The task is to find, among 11 crystals of space group R3m, one whose elastic constant C12 is 66.24 GPa to within 3.00 GPa. Each candidate is calculated in turn with PET-OMat-S+D3(BJ) in UPET. For each candidate, the mean nearest-neighbour distance is available from earlier calculations, as listed here.

\begin{tabular}{lr}
\hline
candidate & mean nearest-neighbour distance (Å) \\
\hline
MoTeS & 2.516 \\
Mg2AsBr & 2.556 \\
InBi3Te3Se3 & 2.961 \\
TiSiC2 & 1.932 \\
ZnGeN2 & 1.880 \\
AlGa4P5 & 2.357 \\
ZrHfNi2Sn2 & 2.614 \\
CdHgAsBr & 2.650 \\
ZnSnSe2 & 2.565 \\
Mo2TeSeS2 & 2.479 \\
Zn2NCl & 2.053 \\
\hline
\end{tabular}

For crystals of space group R3m, earlier results suggest that the elastic constant C12 tends to be lower when the mean nearest-neighbour distance is larger. We let this guide the search.

The first candidate is AlGa4P5, and its elastic constant C12 comes out as 50.65 GPa. The result is below the target. The next candidate should have a smaller mean nearest-neighbour distance, so we take Zn2NCl (2.053 Å) and obtain 66.03 GPa. We have found the crystal we were looking for, which ends the search.